Our goal is a lattice parameter b of 3.102 Å for TaNbN2 (Cm), within 0.003 Å, and the setting we can change is the pressure. We find it by running r2SCAN calculations in VASP. To answer this, we work with a short list of settings: 0, 3, 6 and 12 GPa. No other settings can be used for the runs.

As a starting point we choose 0 GPa, and the calculation gives 3.161 Å. Let us use what we know from physics. The current value is too high, and pressure usually shortens the lattice parameters. That points us toward 3 GPa, and the calculation gives 3.146 Å.

The last two runs define a straight line, and that line reaches the target near 11.8 GPa. The closest setting on offer is 12 GPa. It gives 3.100 Å. Because this is within the tolerance, the search is finished after three runs.

It helps to see all the runs side by side, so they are summarized below in the order in which they were done.

| pressure (GPa) | b (Å) |
|---|---|
| 0 | 3.161 |
| 3 | 3.146 |
| 12 | 3.100 |